## Search among crystals that contain aluminium for a target minimum direct gap

To find which of 13 crystals that contain aluminium reaches a minimum direct gap of 6.02 eV within 0.20 eV, the minimum direct gap is calculated for one candidate after another with SCAN in VASP. Geometries were taken from a prior relaxation with PBEsol. The table below lists the mean atomic mass already known for each candidate.

\begin{tabular}{lrr}
\hline
candidate & structure & mean atomic mass (u) \\
\hline
Al6PN5 & Cm & 21.9 \\
AlGa2InAs4 & Pm & 72.6 \\
ScAlN2 & P-6m2 & 25.0 \\
YAlO3 & cubic perovskite & 32.8 \\
Al4AsP3 & Cm & 34.5 \\
LaAlO3 & Imma & 42.8 \\
MgAl2O4 & spinel & 20.3 \\
Sc2AlGaN4 & P4/mmm & 30.3 \\
LaYAl2O6 & I-42m & 37.8 \\
AlInSbAs & Pmm2 & 84.6 \\
Al2SbP & R3m & 51.7 \\
AlGa2In2As5 & Cm & 77.1 \\
ScAlInN3 & Cm & 38.1 \\
\hline
\end{tabular}

For crystals that contain aluminium, previous results link a higher mean atomic mass to a smaller minimum direct gap in most cases, which informs the next choice. First calculated: YAlO3, at 4.03 eV. This is too low, so the next candidate has a lower mean atomic mass: MgAl2O4, with 20.3 u. It gives 6.08 eV. This crystal meets the criterion, so no further candidates are checked.